Dependence of the in-plane stress of Ti4AlN3 (P6_3/mmc) on biaxial strain in the (0001) plane

For Ti4AlN3 (P6_3/mmc), the biaxial strain in the (0001) plane was sought at which the in-plane stress equals 2.27 GPa to within 0.30 GPa, using the chgnet package with CHGNet 0.3.0. Only the settings -1.6, -0.8, +0.8 and +1.6 % can be used for the runs.

Starting at −0.8 % gave −1.90 GPa. As the result is too low and more stretching needs more tensile stress, the search was moved accordingly. With +1.6 %, 3.30 GPa was obtained.

A straight line through the last two runs reaches the target at about +1.12 %. The nearest available setting, +0.8 %, gave 1.56 GPa. It was found that 2.27 GPa falls between the results for +0.8 % and +1.6 %, which are neighbouring settings, while neither result is within the tolerance. The search was therefore ended without a match. +0.8 % is the closest, at 1.56 GPa. A linear estimate places the target at about +1.13 %.